Here the search runs over 9 crystals that contain nickel. The aim is a longitudinal speed of sound of 5.1 km/s, within 0.1 km/s, and each candidate is calculated separately with PBEsol in GPAW 26.7.0.

For every candidate the mean atomic mass is already known, and the table below lists it.

\begin{tabular}{lr}
\hline
candidate & mean atomic mass (u) \\
\hline
YNiSb (half-Heusler) & 89.79 \\
GaNi3 (Cu3Au type) & 61.45 \\
ZrTi3Ni4Sn4 (P-43m) & 78.70 \\
AlNiRh (P3m1) & 62.86 \\
CoNi (P4/mmm) & 58.81 \\
NiSi2 (fluorite) & 38.29 \\
NiO (rock salt) & 37.35 \\
ZrNi2Sn (Heusler) & 81.83 \\
NiIr3 (Cu3Au type) & 158.84 \\
\hline
\end{tabular}

Within crystals that contain nickel, earlier results show a higher mean atomic mass mostly paired with a lower longitudinal speed of sound, and this is what guides the choice here. First we calculate GaNi3, which gives 5.9 km/s. The result lies above the target. We therefore turn to a crystal with a higher mean atomic mass, namely ZrNi2Sn (81.83 u), and obtain 5.1 km/s. The result meets the target of 5.1 km/s within the tolerance, and this crystal is the one sought.